The search covers 9 crystals of space group P2 and looks for a band gap of 2.96 eV within 0.20 eV. Each candidate is calculated in turn with PBEsol in GPAW 26.7.0. Before these calculations, each structure was relaxed with r2SCAN.

Candidates and their known mean atomic mass:

| candidate | mean atomic mass (u) |
|---|---|
| HfSiGeO6 | 42 |
| HfSi2SnO8 | 40 |
| TiSiGeO6 | 27 |
| AlGa2InP2N2 | 46 |
| ZrSiGeO6 | 32 |
| HfTiNbMoO8 | 45 |
| CuAu3Sn2Sb2 | 142 |
| SiGeSnO6 | 35 |
| TiV2WO8 | 38 |

Among crystals of space group P2, earlier results show that a higher mean atomic mass mostly goes with a smaller band gap. This guides the choice of candidates. Run 1: ZrSiGeO6, giving 4.53 eV. Since the value is too high, the next candidate is AlGa2InP2N2, whose mean atomic mass is higher (46 u). Result: 0.00 eV. A straight line through the last two results puts the target at a mean atomic mass of about 37 u. Of the remaining candidates, TiV2WO8 comes nearest (38 u) and gives 0.00 eV. This is too low, so the next candidate has a lower mean atomic mass: SiGeSnO6, with 35 u. It gives 2.92 eV. This is the crystal being looked for. The search ends after four runs.